Strain along [1-100] under uniaxial stress required for a specified volume per atom in HfNbCN (R3m)

Target: a volume per atom of 11.60 Å³ for HfNbCN (R3m), tolerance 0.02 Å³. Variable: strain along [1-100] under uniaxial stress. Calculations: PBE in CP2K. Only the settings -3, -1.5, 0, +1.5 and +3 % can be run.

Starting at +3 %, the calculation gives 11.77 Å³. Stretching a crystal usually gives it more volume. With the value too high, this points to 0 % as the next setting. Result: 11.59 Å³. The result meets the target of 11.60 Å³ within tolerance. The search ends after two runs.